# Finding the biaxial strain in the (001) plane that gives La2YAl3O9 (Cmmm) a target band gap

The goal is a band gap of 4.53 eV, within 0.03 eV, for La2YAl3O9 (Cmmm), and the setting we vary is the biaxial strain in the (001) plane. All runs use HSE06@PBE in GPAW 26.7.0. These calculations start from structures that had already been relaxed with PBE. Runs are only possible at the following settings: 0, +1.2, +2.4 and +3.6 %.

Starting from 0 %, the result is 4.95 eV.

The first run used the setting at the very end of the range, and its result came out too high. That leaves only the settings on one side of it, so the next run used +2.4 %, which gave 4.54 eV. This lies within the tolerance of the target, so the search ends here, after two runs.